Which share of Se replaced by S brings the lattice parameter b of GaIn3Se4 (single layer) to 6.7809 Å, within 0.0100 Å, can be answered with PET-OMat-S calculations in UPET, and that is what was done here. We can run the calculation at 0, 25, 62.5, 75 and 100 % and at no other setting.

At 25 %, the first result is 6.9010 Å. The value is above the target. With only one run there is no way to know which direction helps, so a second calculation at 0 % follows and yields 6.9797 Å.

From a straight line through the last two runs, the target should be met at around 63 %. The closest setting is 62.5 %, and it gives 6.7849 Å. This is close enough to the target of 6.7809 Å, and the search ends after three runs.

All of the runs mentioned so far are collected below, in the order in which they were made.

```
share replaced (%)   b (Å)
25                  6.9010
0                   6.9797
62.5                6.7849
```